# A target band gap among crystals that contain gallium

The search covers 11 crystals that contain gallium and seeks a band gap of 4.370 eV, within 0.100 eV. The band gap of each candidate is calculated separately with GLLB-SC in GPAW. The crystal structures used in these calculations had previously been relaxed with PBE.

For all candidates, the mean atomic mass is already available, as listed below.

| candidate | mean atomic mass (u) |
|---|---|
| GaAlN2 (P-4m2) | 31.18 |
| GaAlSb2 (Pmc2_1) | 85.06 |
| Al2Ga2AsP3 (Pmm2) | 45.16 |
| Al2GaN3 (Cmc2_1) | 27.62 |
| Ga8As3P5 (Pm) | 58.59 |
| GaCuO2 (P6_3/mmc) | 41.32 |
| Al2Ga4Sb3P3 (P-4m2) | 65.92 |
| TaGaO4 (Cmc2_1) | 52.44 |
| ZnGa2S4 (I-42m) | 47.58 |
| Ga8SbP7 (Cm) | 56.02 |
| AlGaIn2P4 (Pc) | 56.28 |

For crystals that contain gallium, earlier results indicate that the mean atomic mass and the band gap mostly move in opposite directions: a higher mean atomic mass tends to accompany a smaller value of band gap. The choice of candidates follows this.

Starting with AlGaIn2P4, the band gap is found to be 2.031 eV. Too low a value calls for a lower mean atomic mass, so GaAlN2 (31.18 u) follows. It gives 4.279 eV. With this result the search for a crystal matching 4.370 eV is complete.